**Finding the share of In replaced by Al that gives In6SbAs3P2 (Cm) a chosen density**

This section determines the share of In replaced by Al that brings the density of In6SbAs3P2 (Cm) to 3.8 g/cm³ within 0.1 g/cm³. The calculations use r2SCAN in VASP. We can run the calculation only at 0, 16.7, 66.7, 83.3 and 100 %.

A first calculation at 100 % returns 3.4 g/cm³. An extreme setting starts the search, and its result falls short of the target. This leaves candidates on one side only. Among them, 66.7 % comes next and gives 4.2 g/cm³. A linear estimate from the last two runs places the target near 83 %. We run at 83.3 %, the closest available setting, and obtain 3.8 g/cm³. Here the result reaches the target of 3.8 g/cm³ within the tolerance, and the search ends.